**On the biaxial strain in the (111) plane required for a given density of Au (fcc)**

At what biaxial strain in the (111) plane does the density of Au (fcc) reach 19.421 g/cm³, to within 0.020 g/cm³? This question is addressed here by calculations with PBEsol in VASP 6.6.1. The set of settings at which calculations were possible is limited to -1.5, -0.75, 0, +0.75 and +1.5 %.

The first calculation, at 0 %, gives 19.254 g/cm³. At this stage the result is too low. It is known that stretching a crystal usually lowers its density, and the search therefore moves to -0.75 %. This setting gives 19.321 g/cm³. The last two results, joined by a straight line, indicate a setting of about -1.87 %. The next run uses the closest available value, -1.5 %, and gives 19.432 g/cm³. With this result inside the tolerance, the search is complete after three runs.